Which of these 9 crystals that contain tin has a formation energy of -2.64 eV/atom, within 0.10 eV/atom? Each candidate is calculated in turn, with LAK in VASP. We start from known values. Earlier calculations give the following volume per atom for the candidates:

```
candidate,volume per atom (Å³)
Zr2SnPb3O9 (Cm),14.8
SnPbBiSbCl2O4 (Cm),19.9
HfSiSn2O8 (Immm),11.3
Si2Sn (P-3m1),25.1
ZnGa2SnN4 (Pm),12.9
ScZnAlSnN4 (Pm),13.3
SnPbBiSbCl2O4 (Amm2),20.0
Mo3Sn (Pm-3n),17.2
InAu6Sn (P4/mmm),20.5
```

The choice rests on earlier results for crystals that contain tin. In these, the volume per atom and the formation energy mostly rise together.

1. The first candidate is InAu6Sn. Its formation energy comes out at 0.00 eV/atom.
2. The last result is too high. So a crystal with a smaller volume per atom is next: HfSiSn2O8, with 11.3 Å³. It gives -2.58 eV/atom.

The result is within the tolerance. The search ends with this crystal.